The question addressed here is which of 14 crystals of space group P4/mmm that contain molybdenum reaches a formation energy of -0.246 eV/atom, allowing a deviation of 0.050 eV/atom. Candidates were calculated singly with r2SCAN in VASP 6.6.1. Each candidate is listed below together with its known mean atomic mass.

| candidate | mean atomic mass (u) |
|---|---|
| NiMo | 77.32 |
| Ta5Mo3 | 149.07 |
| Ti3Nb2MoN6 | 42.45 |
| HfNbRu2Mo4 | 107.17 |
| TaAl5CuMo | 59.42 |
| NbMo3 | 95.19 |
| HfTa2NbMo4 | 127.14 |
| NbRu6Mo | 99.41 |
| TiMoN2 | 42.96 |
| TaMoC2 | 75.23 |
| Nb4WMo5 | 103.52 |
| PtWMo2 | 142.71 |
| NbMoC2 | 53.22 |
| ReMo3 | 118.52 |

For crystals of space group P4/mmm that contain molybdenum, earlier results indicate that the formation energy is mostly higher where the mean atomic mass is higher. The choice of candidates follows this tendency.

Starting with Nb4WMo5, the result is -0.120 eV/atom.

The value lies above the target. NbMo3, whose mean atomic mass is lower at 95.19 u, is therefore calculated next and gives -0.074 eV/atom.

With NbMo3, the result departed from the target despite the rule of thumb. Other factors besides the mean atomic mass evidently play a part, and the search goes on. To lower the result, a candidate with a lower mean atomic mass is needed. NiMo, at 77.32 u, gives 0.049 eV/atom.

Contrary to the rule of thumb, the result for NiMo moved away from the target, so the mean atomic mass is evidently not the only factor. The search continues. As the result exceeds the target, the search moves to a lower mean atomic mass. The next candidate, NbMoC2 (53.22 u), yields -0.297 eV/atom.

The last two results define a straight line. It reaches the target at a mean atomic mass of about 56.77 u. Among those left, TaAl5CuMo is closest, at 59.42 u, and gives -0.273 eV/atom.

This is the crystal that was looked for, and the search concludes after five runs.